The target is a strain normal to the plane of −0.38 % for Si3Ge7 (R3m), within 0.08 %. We calculate with Tersoff in LAMMPS 22 Jul 2025 to locate the biaxial strain in the (10-10) plane that gives it. Runs are available at -1.6, -0.8, +0.8 and +1.6 % and at no other setting.

The first run, at −0.8 %, gives 0.42 %. With the value too high, the study turns to the side that the physics favours, because a crystal that is stretched in a plane usually gets thinner across it. It runs +1.6 % and obtains −0.80 %. The last two runs define a straight line that hits the target at about +0.77 %. We calculate at the nearest available setting, +0.8 %, which gives −0.41 %. At +0.8 %, we obtain −0.41 %, within the tolerance of the target, after three runs.